At what strain along [1-100] under uniaxial stress does the density of Mo2SeS3 (P3m1) reach 5.676 g/cm³, within 0.008 g/cm³? We answer this with LDA calculations in CP2K 2026.2. Only a fixed set of settings can be run: 0, +1.2, +2.4 and +3.6 %.

First run: at 0 %, we get 5.780 g/cm³. The last value was too high. Since stretching a crystal usually lowers its density, the right move is toward +1.2 %. The result there is 5.739 g/cm³.

Using a straight line through the last two runs, we expect the target near +3.0 %. The closest setting is +3.6 %, and it gives 5.658 g/cm³. The results at +1.2 % and +3.6 % fall on either side of the target. We try +2.4 %, which lies between them, and get 5.698 g/cm³. The target of 5.676 g/cm³ is bracketed by +2.4 % and +3.6 %, which are neighbouring settings. Both results still fall outside the tolerance. We report +3.6 % as the closest, with 5.658 g/cm³. If we draw a straight line between the two results, the target sits at about +3.1 %.